# Finding the share of As replaced by P that gives AlGaIn4As6 (Cm) a chosen bulk modulus

The task is to find the share of As replaced by P at which the bulk modulus of AlGaIn4As6 (Cm) reaches 67.4 GPa, within 0.7 GPa. Calculations with PET-OMAD-S in UPET answer it. Only 0, 16.7, 66.7, 83.3 and 100 % can be used. Other settings are not available for runs.

First run: at 0 %, the value is 56.8 GPa. Run one sat at the edge of the available settings. It came out too low. The remaining candidates all lie on one side. Next is 66.7 %. Its value is 65.5 GPa.

The last two runs suggest, on a straight line, a setting of about 81 %. The nearest available one is 83.3 %. At 83.3 %, the value is 67.7 GPa. The target is met. The search ends here, after three runs.

This table repeats each run described above. The rows keep the original order.

```json
[
  {"share replaced (%)": 0, "bulk modulus (GPa)": 56.8},
  {"share replaced (%)": 66.7, "bulk modulus (GPa)": 65.5},
  {"share replaced (%)": 83.3, "bulk modulus (GPa)": 67.7}
]
```